**Picking a crystal by minimum direct gap from crystals of three elements**

Question: which of the 15 crystals of three elements has a minimum direct gap of 1.24 eV, within 0.10 eV? I calculate the minimum direct gap with PBEsol in the unnamed code, one candidate at a time. Earlier calculations give the following formation energy for the candidates:

| candidate | formation energy (eV/atom) |
|---|---|
| ScInN2 (P4/mmm) | -0.877 |
| CaTiO3 (Amm2) | -3.194 |
| LuTaO4 (C2/c) | -3.290 |
| Cd8Se3S5 (P3m1) | -0.609 |
| Sc4GaN5 (C2/m) | -1.651 |
| Al3In2P5 (Imm2) | -0.420 |
| LiScO2 (P6_3/mmc) | -2.901 |
| Lu2Zr2O7 (Fd-3m) | -3.467 |
| Zr3TiO8 (Pm-3m) | -3.295 |
| YNbO4 (C2/c) | -3.251 |
| LiNbO3 (R-3c) | -2.603 |
| YTaO4 (Pmn2_1) | -3.146 |
| Y2GaN3 (P3m1) | -1.125 |
| B2PN (Pmn2_1) | -0.395 |
| SrCaTe2 (P4/mmm) | -1.682 |

For crystals of three elements, earlier results suggest that the minimum direct gap is mostly smaller where the formation energy is higher. I pick candidates on that basis.

1. I start with LiNbO3: 2.65 eV.
2. That is above the target. I move to a higher formation energy and take Y2GaN3 (-1.125 eV/atom), which gives 1.00 eV.
3. Taking the last two results as a straight line, the target lies at a formation energy near -1.340 eV/atom, so I calculate Sc4GaN5 (-1.651 eV/atom) next: 1.22 eV.

This is the crystal sought. Search finished after three runs.